**Finding the biaxial strain in the (001) plane at which LiCr4AsO8 (I-4m2) reaches a target band gap**

We want to know at which biaxial strain in the (001) plane the band gap of LiCr4AsO8 (I-4m2) comes to 0.775 eV, allowing 0.008 eV either way. PBEsol calculations in Quantum ESPRESSO will tell us. The settings you can choose from are -1, -0.5, 0, +0.5 and +1 %, and nothing in between can be run.

Starting at 0 %, we obtain 0.709 eV. The value lies below the target, and one run alone does not show the direction. So we also calculate at +1 % and get 0.622 eV.

This step took us further from the target, so we go to the other side, to −1 %, and get 0.780 eV. We are within the tolerance now, so the search stops here after three runs.

The table below lists all the runs described above, in the order in which they were made.

\begin{tabular}{lr}
\hline
strain (\%) & band gap (eV) \\
\hline
0 & 0.709 \\
1 & 0.622 \\
-1 & 0.780 \\
\hline
\end{tabular}